We look for the pressure that brings the density of AgW3 (Cmmm) to 17.51 g/cm³, within 0.02 g/cm³, calculating each setting with PBEsol in VASP 6.6.1. The settings available for the runs are 0, 1.5, 3 and 4.5 GPa, and no others.

At 0 GPa, the first result is 17.20 g/cm³. Our value is too low, and pressure raises the density. The search therefore moves to 1.5 GPa, where we get 17.30 g/cm³. Following a straight line through the two latest results, the target should lie near 4.6 GPa. The run at 4.5 GPa, the nearest setting, gives 17.50 g/cm³. This meets the target of 17.51 g/cm³ within the tolerance. The search is complete.